Search for the pressure that brings the band gap of Cs4Au6S5 (P31m) to 2.23 eV, within 0.01 eV. The values are calculated with PBEsol in SIESTA. The atomic positions and cells were relaxed with r2SCAN before this step. The calculations can be done at 0, 0.5, 1 and 2 GPa and at no other setting.

A first calculation at 0 GPa yields 2.32 eV. The first run used a setting at one end of the range. Its result was too high. Only settings on one side remain. The next run uses 1 GPa and gives 2.23 eV. The result is close enough to the target 2.23 eV. No further run is needed.